The question is which thickness of a film with (001) faces brings the mean nearest-neighbour distance of CoPd (C2/m) to 2.496 Å, within 0.001 Å. Each run uses PBEsol in Quantum ESPRESSO. The search is limited to runs at 4.4, 8.7, 13.1 and 17.5 Å.

Starting at 8.7 Å gives 2.488 Å. The value falls short of the target, and the right direction is not yet clear. At 4.4 Å, the result is 2.470 Å. That step went the wrong way. Crossing to the other side, at 17.5 Å, gives 2.498 Å. The target lies between the results at 8.7 Å and 17.5 Å, so 13.1 Å is next. It gives 2.496 Å. That is close enough to 2.496 Å, within tolerance, so no further run is made.